## Search for a target density of states near the Fermi level among crystals that contain tantalum

Calculations with PBEsol in VASP 6.6.1 are used to find, among 12 crystals that contain tantalum, one whose density of states near the Fermi level equals 0.34 states/eV per atom within 0.03 states/eV per atom. One candidate is calculated at a time. Earlier calculations give the following values of mean nearest-neighbour distance for the candidates.

```
candidate,structure,mean nearest-neighbour distance (Å)
Ta2Ru,I4/mmm,2.74
ZrTa3Si2,Fmm2,2.62
NaLiTa2Se6,Cmmm,2.61
TiTaGe2,Pmmm,2.76
Ta3Nb2C5,Immm,2.22
HfTaC,R3m,2.19
TaSiGe,Fdd2,2.58
Hf2TiTaN4,Cmmm,2.19
ScTaCd2As2,F222,2.78
TaCrO4,Cmmm,1.97
TaNbRu2,Heusler,2.72
HfTa2Nb2N5,R-3m,2.19
```

Earlier results for crystals that contain tantalum show that those with a larger mean nearest-neighbour distance mostly have a higher density of states near the Fermi level. This guides the choice of the next candidate.

Calculated first, ZrTa3Si2 has a density of states near the Fermi level of 0.59 states/eV per atom. To bring the result down, a crystal with a smaller mean nearest-neighbour distance is chosen, namely TaSiGe at 2.58 Å, and it yields 0.36 states/eV per atom. With this result the target of 0.34 states/eV per atom is met within the tolerance, and this crystal is therefore the answer.